### Finding the biaxial strain in the (0001) plane that gives ZrTi3N4 (R-3m) its wanted volume per atom

The aim is to find the biaxial strain in the (0001) plane at which ZrTi3N4 (R-3m) attains a volume per atom of 10.40 Å³, to within 0.03 Å³. Calculations with PBE in Quantum ESPRESSO provide the answer. We restrict the runs to -1.5, 0, +1.5 and +3 %, and no intermediate settings are computed.

The search starts at 0 %, where the result is 10.22 Å³. The value so far is too low. Since stretching a crystal usually gives it more volume, the search moves to +3 %, which gives 10.61 Å³. A straight line through the last two runs reaches the target at about +1.4 %. The nearest available setting is +1.5 %, and it gives 10.41 Å³. This meets the target of 10.40 Å³ within the tolerance, so no further runs are needed.